Search among 9 sheets that contain antimony for one with a band gap of 1.35 eV, with a tolerance of 0.02 eV. The band gap of each candidate is calculated in turn, with PBE+D3 in CP2K. Previous calculations give these mean nearest-neighbour distances for the candidates.

```
candidate	form	mean nearest-neighbour distance (Å)
Bi3SbTe4SeS	single layer	2.982
Sb2S3	2 layers	2.734
InBi2SbS6	single layer	2.587
Sb4Se3S3	single layer	2.590
BiSbTe2Se	parallel, Te over Se	3.041
Sb2Se3	2 layers	2.858
Bi3SbTe6	2 layers	3.092
Sb2Te2S	single layer	2.935
BiSbSe3	single layer	2.861
```

Earlier results for sheets that contain antimony show that those with a larger mean nearest-neighbour distance mostly have a smaller band gap. This guides the choice among the candidates. The search starts with BiSbSe3, whose band gap comes out at 0.66 eV. The result lies below the target, so the search moves to a smaller mean nearest-neighbour distance. Sb4Se3S3, at 2.590 Å, gives 1.03 eV. With the value too low, InBi2SbS6 comes next for its smaller mean nearest-neighbour distance of 2.587 Å, and it gives 1.36 eV. Found it. This crystal meets the tolerance after three runs.